**Finding the pressure that gives Ta2SO4 (C2/m) a chosen density**

The aim is to find the pressure at which Ta2SO4 (C2/m) has a density of 5.29 g/cm³, within 0.01 g/cm³. Each run is a PBEsol calculation in VASP 6.6.1. The available settings are 0, 1.5, 3 and 6 GPa, and no others can be run.

Starting at 0 GPa, the calculation gives 5.17 g/cm³.
The current result is too low, and pressure raises the density. The search therefore continues with 1.5 GPa, which gives 5.24 g/cm³.
A straight line through the last two runs reaches the target at about 2.6 GPa. The nearest available setting is 3 GPa, which gives 5.31 g/cm³.
The search ends without a match. Between 1.5 GPa and 3 GPa, two adjacent settings, the result passes 5.29 g/cm³, yet neither lands within the tolerance. 3 GPa comes closest, giving 5.31 g/cm³. Interpolating linearly between them gives a setting of about 2.6 GPa.